At which pressure does the lattice parameter a of Rb2CdPbCl6 (P4/mmm) reach 5.2304 Å, within 0.0100 Å? PBEsol calculations in VASP are used to find out. Calculations are available only at 0, 1.5, 3 and 4.5 GPa.

We start at 0 GPa and obtain 5.4545 Å. The current value is too high. It is known that pressure usually shortens the lattice parameters. Accordingly, 1.5 GPa comes next and yields 5.3665 Å. The last two runs, joined by a straight line, point to about 3.8 GPa. At 4.5 GPa, the nearest setting available, the result is 5.2355 Å. The tolerance is met, and the search concludes.